# Adjusting strain along [001] under uniaxial stress to reach a target band gap for CaF2 (fluorite)

PBEsol calculations in VASP 6.6.1 are used to find the strain along [001] under uniaxial stress at which CaF2 (fluorite) has a band gap of 7.079 eV, to within 0.010 eV. Runs are limited to 0, +1, +2 and +3 %.

At +3 % the calculation gives 7.008 eV. The first run used a setting at one end of the available range, and its value came out too low. Only settings on one side remain, so the next run uses +2 %. It gives 7.080 eV.

That is near enough to 7.079 eV, so the search ends after two runs. Interpolated, the setting for exactly 7.079 eV is about +2.01 %.